Tuning the density of Ga2InBAs4 (Pm) by varying the biaxial strain in the (001) plane

We look for the biaxial strain in the (001) plane that brings the density of Ga2InBAs4 (Pm) to 5.360 g/cm³, with a tolerance of 0.020 g/cm³, using r2SCAN calculations in GPAW. The runs are restricted to 0, +1.2, +2.4 and +3.6 %, and no other settings can be used.

The first calculation is made at 0 % and gives 5.406 g/cm³. At this stage the value is too high. We know that stretching a crystal usually lowers its density, so we move to +1.2 % and obtain 5.313 g/cm³. Between 0 % and +1.2 % the result passes through 5.360 g/cm³, but neither setting gives a value within the tolerance. The nearer one is 0 %, with 5.406 g/cm³. On a straight line between the two results, the target would sit at approximately +0.6 %.